Locating the biaxial strain in the (010) plane at which NaLi2F3 (P2/m) attains a prescribed band gap

Calculations with HSE06@PBE in GPAW are used to determine the biaxial strain in the (010) plane at which NaLi2F3 (P2/m) attains a band gap of 9.93 eV, to within 0.01 eV. All structures had first been relaxed with PBEsol, and the present calculations were carried out on these relaxed structures. It should be kept in mind that the available settings are restricted to -1, -0.5, 0, +0.5 and +1 %, and no calculation can be performed between or beyond them.

The search opens with a run at 0 %, which gives 9.85 eV. This is too low, and since a single run does not show which way to go, a second run is made at −0.5 %. It gives 9.90 eV. On a linear estimate based on the last two runs the target lies at roughly −0.80 %. Of the settings available, −1 % comes closest, and there the result is 9.93 eV. This meets the target 9.93 eV within the tolerance, which concludes the search after three runs.